We determine the strain along [001] under uniaxial stress at which the density of WMoTe4 (C2/m) reaches 8.57 g/cm³ within 0.01 g/cm³, using rev-vdW-DF2 calculations in VASP. Within this study, simulations are restricted to -1.6, -0.8, 0, +0.8 and +1.6 %.

The first run, at 0 %, gives 8.61 g/cm³.
Because stretching a crystal usually lowers its density, a result that is too high points to +0.8 % as the next setting. This run gives 8.57 g/cm³.
Since this matches the target of 8.57 g/cm³ within the tolerance, no further runs are needed.